# Finding the pressure that gives AlGa2In3N6 (Cm) a wanted minimum direct gap

At which pressure does the minimum direct gap of AlGa2In3N6 (Cm) reach 0.685 eV, within 0.010 eV? We answer this with rev-vdW-DF2 calculations in CP2K. The choice is limited to 0, 4, 8 and 12 GPa, the only settings at which runs can be made.

A first run at 0 GPa gives 0.496 eV. The first result, taken at an end of the range, was too low. That leaves settings on one side only, so we go on with 4 GPa, which yields 0.598 eV. Draw a straight line through the last two results: it hits the target near 7.4 GPa. The nearest setting we can use is 8 GPa, and it gives 0.689 eV. That is close enough to the target of 0.685 eV, and we are done after three runs.

For reference, the table gives every run in the order in which it was done.

```
pressure (GPa)  minimum direct gap (eV)
0                                 0.496
4                                 0.598
8                                 0.689
```